# What pressure gives BiSbTe3 (Cm) the lattice parameter b we want?

The question here is which pressure brings the lattice parameter b of BiSbTe3 (Cm) to 4.252 Å, within 0.004 Å. We answer it with PBE+D3(BJ) calculations in VASP. Runs are possible at 0, 1, 2 and 3 GPa, and at no other settings.

A first calculation at 0 GPa yields 4.278 Å. Physics gives a clear hint here, since pressure usually shortens the lattice parameters. As the value so far is too high, the next step is 2 GPa, which yields 4.227 Å. On a straight line through the last two points, the target sits at about 1.0 GPa. The closest setting available is 1 GPa, with a result of 4.252 Å. With this result inside the tolerance, the search is complete after three runs.